# A crystal with a given net spin moment per atom among crystals that contain cobalt

Among 9 crystals that contain cobalt, we look for one with a net spin moment per atom of 0.834 μB, to within 0.030 μB. Candidates are calculated one after another with TM in VASP 6.6.1.

From earlier calculations, the candidates have the following mean nearest-neighbour distances:

```
candidate,structure,mean nearest-neighbour distance (Å)
NbAlCo2,Heusler,2.559
MnAlCo2,Heusler,2.439
Fe2CoSn,F-43m,2.558
CoNi,CsCl type,2.404
NbCo2Ir,Heusler,2.585
NbCo2Pt,Heusler,2.595
FeCo,CsCl type,2.436
TaCo2,cubic Laves,2.491
MnCo2Si,Heusler,2.412
```

For crystals that contain cobalt, earlier results link mean nearest-neighbour distance and net spin moment per atom: where the mean nearest-neighbour distance is larger, the net spin moment per atom is mostly smaller. This trend guides the choice.

Starting with NbCo2Pt, the net spin moment per atom comes out as 0.668 μB.

The result is too low. With a smaller mean nearest-neighbour distance of 2.585 Å, NbCo2Ir is next and gives 0.844 μB.

This crystal is the one sought, and the search ends.